Determination of the biaxial strain in the (001) plane at which VAsO5 (Pmn2_1) attains a specified volume per atom

For VAsO5 (Pmn2_1), the biaxial strain in the (001) plane is to be found at which the volume per atom equals 13.043 Å³ within 0.020 Å³. Runs are made with PBE+D3(BJ) in VASP. Runs are limited to the following settings: -2.25, -1.5, -0.75 and 0 %.

The first run, at 0 %, gives 13.138 Å³. The current value being too high, the next setting is taken on the side indicated by the fact that stretching a crystal usually gives it more volume. At -1.5 %, 12.928 Å³ is found.

The last two runs, joined by a straight line, put the target at roughly -0.68 %. The run is made at -0.75 %, the nearest available setting, and gives 13.032 Å³. Agreement with the target within the tolerance is reached, and the search is closed, three runs having been made.